Here, 10 crystals that contain niobium are candidates. One of them should have a shear modulus of 148.91 GPa, within 5.00 GPa. The candidates are calculated one by one with PET-OMat-S, using UPET. Earlier work provides formation energy for each candidate, as listed in the following table.

| candidate | formation energy (eV/atom) |
|---|---|
| TaNbCr2C2 (P3m1) | -0.246 |
| Sc2ZrNbAg4 (Pmm2) | -0.006 |
| TaNbCo9W (R3m) | -0.170 |
| Sc2TaNbN4 (P-6m2) | -1.685 |
| LuNbC2 (R-3m) | -0.554 |
| Nb4C5 (I4/m) | -0.050 |
| Ta3Nb3C2N4 (Cm) | -0.845 |
| Ta2Nb2MoC5 (Imm2) | -0.439 |
| NbMoN (P3m1) | -0.466 |
| Nb3AlCu2 (P4/mmm) | -0.051 |

The choice is guided by earlier results for crystals that contain niobium. In these, a higher formation energy mostly went with a lower shear modulus.

The search begins with Ta3Nb3C2N4. It gives 159.82 GPa. Too high a value is found. Next comes LuNbC2, whose formation energy is higher, at -0.554 eV/atom. The result is 152.01 GPa. The crystal sought has therefore been found.